The aim was to find the biaxial strain in the (0001) plane for which SiGe2Sn (R3m) has a density of 4.68 g/cm³, to a tolerance of 0.02 g/cm³. Calculations were carried out with GFN1-xTB in tblite. Runs are available at -3, -1.5, 0, +1.5 and +3 % and at no other settings.

At 0 %, the initial run gave a value of 4.78 g/cm³.

It is known that stretching a crystal usually lowers its density. With the current value too high, the search moved to +1.5 %, where the result was 4.69 g/cm³.

The result is within the tolerance, and no further runs were needed. In total the search took two runs.